I want to find, among 15 films with (11-20) faces, one with an electron affinity of 3.901 eV, within 0.040 eV. I compute the candidates one after another with MS2 in VASP. I took the crystal structures from a previous relaxation with r2SCAN. Earlier calculations give the following band gap for the candidates.

| candidate | crystal structure | film | band gap (eV) |
|---|---|---|---|
| MgZnTe2(11-20) | R3m | 8.8 Å | 2.440 |
| CdHgSeS(11-20) | R3m | 8.5 Å | 1.252 |
| MgPbSeS(11-20) | P-6m2 | 9.9 Å | 1.234 |
| KBrO3(11-20) | R3m | 11.9 Å | 4.409 |
| SiSn(11-20) | wurtzite | 8.5 Å, H-capped | 1.891 |
| CsAsF6(11-20) | R-3 | 11.1 Å | 6.216 |
| Al3Ga2Sb5(11-20) | R3m | 8.7 Å | 0.886 |
| Al2InBP4(11-20) | P3m1 | 9.4 Å | 1.294 |
| CdPbTeSe(11-20) | R3m | 8.5 Å | 1.174 |
| Pb2SeS(11-20) | R-3m | 8.6 Å | 1.372 |
| Cd2SeS(11-20) | P3m1 | 6.3 Å | 2.174 |
| AlInAs2(11-20) | P3m1 | 8.3 Å | 1.700 |
| Si2GeSn(11-20) | R3m | 8.3 Å, H-capped | 1.562 |
| MgCdSeS(11-20) | P3m1 | 12.5 Å | 2.267 |
| AlBPN(11-20) | P3m1 | 11.1 Å | 1.889 |

Earlier results for films with (11-20) faces show that those with a larger band gap mostly have a smaller electron affinity. I use this to guide the choice of the next candidate.

For the first candidate, MgPbSeS(11-20), the result is 4.002 eV. The value is above the target. I move to Si2GeSn(11-20), whose band gap is larger (1.562 eV), and obtain 3.299 eV. The linear estimate points to a band gap of about 1.281 eV. I take Al2InBP4(11-20), whose band gap of 1.294 eV is nearest among the remaining ones, and get 3.874 eV. With this crystal the target is met, and I end the search after three runs.